**Identifying, among crystals of four elements, a crystal with a specified effective hole mass**

Which of 15 crystals of four elements has an effective hole mass of 0.91 mₑ, to within 0.04 mₑ? To answer this, the effective hole mass is calculated with LDA in FLEUR for one candidate at a time. The structures used here are those obtained from a previous relaxation with PBEsol. The table below lists the band gap of each candidate, taken from earlier calculations.

| candidate | band gap (eV) |
|---|---|
| BeCdSeS (R3m) | 1.74 |
| Cs2SnPbCl6 (P4/mmm) | 1.05 |
| YAl2GaN4 (P-42m) | 1.86 |
| La4SeSO4 (P2/m) | 2.54 |
| Al2GaInN4 (P-42m) | 1.94 |
| Tl2SnPbI6 (P4/mmm) | 0.46 |
| Ba2IBrF2 (P4mm) | 4.09 |
| La2TiPbO6 (R-3) | 2.02 |
| InGaZnO4 (R3m) | 1.21 |
| AlInAsP (R3m) | 0.63 |
| ZnCdSeS (R3m) | 0.93 |
| Ti2GePbO6 (P4/mmm) | 1.77 |
| ScAlInN3 (P3m1) | 1.58 |
| Sc2AlInN4 (I-4m2) | 1.31 |
| La2HfPbO6 (R-3) | 2.31 |

Among crystals of four elements, a larger band gap has in earlier results mostly gone together with a larger effective hole mass. The search draws on this tendency.

1. The first candidate is Ba2IBrF2, for which the effective hole mass comes out as 1.00 mₑ.
2. To lower the result, the search moves to a smaller band gap, selecting La4SeSO4 (2.54 eV). The value obtained is 1.20 mₑ.
3. Against the expected tendency, La4SeSO4 lies further from the target than before. The band gap evidently does not determine the outcome on its own, and the search proceeds. Since the value exceeds the target, the next candidate should have a smaller band gap. The choice falls on La2TiPbO6 (2.02 eV), which gives 0.81 mₑ.
4. A straight line through the preceding two results meets the target at a band gap of approximately 2.15 eV. The candidate closest to this is La2HfPbO6, with 2.31 eV, and it yields 0.90 mₑ.

Accordingly, this is the crystal that was looked for, and no further candidates need be examined.